To find which of 12 crystals that contain cadmium had a formation energy of −1.03 eV/atom (tolerance 0.06 eV/atom), I calculated the formation energy candidate by candidate using SIESTA with revPBE. The volume per atom of each candidate was already known from earlier calculations:

```
candidate     structure  volume per atom (Å³)
ZnCd4O5            I4/m                 13.25
In2CdSe4            I-4                 31.81
BeCd2HgS4            Pm                 23.46
Cd3SiS             P3m1                 22.62
Cd2Hg3Te3Se2         Cm                 34.19
Mg3ZnCd2O6         C2/m                 11.43
Cd3HgO4           Pm-3m                 14.30
BeCd2HgSe4           Pm                 27.17
Mg3Cd2Te3Se2         Cm                 33.08
CdSi2GeO7            C2                 11.51
Zn2Cd4TeS5         P3m1                 26.01
Cd4Pb2TeS5         P3m1                 31.02
```

I relied on a trend seen in earlier results for crystals that contain cadmium: a larger volume per atom mostly came with a higher formation energy. The search began with Cd3SiS, for which I got 0.09 eV/atom. That was too high, so I took a crystal with a smaller volume per atom next: CdSi2GeO7, with a volume per atom of 11.51 Å³. It gave −1.86 eV/atom. Joining the last two results with a straight line gave about 16.24 Å³ for the volume per atom needed. I picked Cd3HgO4 (14.30 Å³), the nearest one left, and got −0.80 eV/atom. A straight line through the last two results put the target at a volume per atom of about 13.69 Å³. Of the crystals left, ZnCd4O5 came nearest (13.25 Å³), and it gave −1.06 eV/atom. That was within the tolerance of the target, so this crystal was the one I was looking for.